Which of 12 crystals that contain yttrium has a band gap of 4.71 eV, within 0.20 eV? The band gap is calculated for one candidate at a time. The calculations use r2SCAN in VASP 6.6.1.

The mean nearest-neighbour distance of every candidate is known from earlier calculations. Here they are.

\begin{tabular}{lrr}
\hline
candidate & structure & mean nearest-neighbour distance (Å) \\
\hline
Lu3Y3Ta2O14 & C2 & 2.0846 \\
YZrNO2 & Pmma & 2.0982 \\
Y3Sc2BN6 & P2/m & 2.1505 \\
YAl2InN4 & P2/m & 2.1418 \\
Y2Si2O7 & P2\_1/c & 1.7416 \\
YGaO3 & cubic perovskite & 2.0580 \\
YMgAg & P6\_3/mmc & 2.9830 \\
LuY2ScO6 & I-42m & 2.1965 \\
YAlO3 & cubic perovskite & 1.9924 \\
Y3MnO6 & P-62m & 2.0541 \\
YSc2AlN4 & Cmme & 2.2008 \\
LuYTa2O8 & C2 & 1.9622 \\
\hline
\end{tabular}

The choice is guided by earlier results. In crystals that contain yttrium, the mean nearest-neighbour distance and the band gap mostly move in opposite directions. A larger mean nearest-neighbour distance points to a smaller band gap. The first calculation is for YAl2InN4. It gives a band gap of 1.97 eV. The value is too low. The next crystal, Y2Si2O7, has a smaller mean nearest-neighbour distance: 1.7416 Å. It gives 5.61 eV. A linear estimate from the last two results gives a mean nearest-neighbour distance of about 1.8406 Å. LuYTa2O8 is nearest among those left. Its mean nearest-neighbour distance is 1.9622 Å, and it gives 4.58 eV. The search ends here. This crystal is the one sought.